To find a crystal among 12 crystals of space group R3m with a volume per atom of 14.9 Å³ (within 0.6 Å³), I calculated candidates one at a time using SevenNet-l3i5 in SevenNet.

For all candidates, the mean atomic mass is known beforehand:

```
candidate  mean atomic mass (u)
VMo2Si2N5                 36.90
SrTiO3                    36.70
WMoN                      97.93
AlCdBiTe                 118.99
Zn8Se5S3                  63.38
ZnHgSe2                  105.98
AlW3MoS8                  71.61
Cu2PtRh                  106.27
MgZn3O4                   35.56
In2CO                     64.41
GaBSbN                    54.08
TaNb3Co8                  77.59
```

To pick the next candidate, it helps that earlier results for crystals of space group R3m show the volume per atom mostly rising with the mean atomic mass: a higher mean atomic mass tends to mean a larger volume per atom. A first run on VMo2Si2N5 yields 8.9 Å³. Too low. Moving to a higher mean atomic mass, the next candidate is Zn8Se5S3 at 63.38 u, giving 22.3 Å³. From a linear estimate, the target should be near a mean atomic mass of 48.76 u. Among the remaining crystals, GaBSbN (54.08 u) is closest and gives 15.1 Å³. With that, the search is over, since this crystal meets the target within tolerance.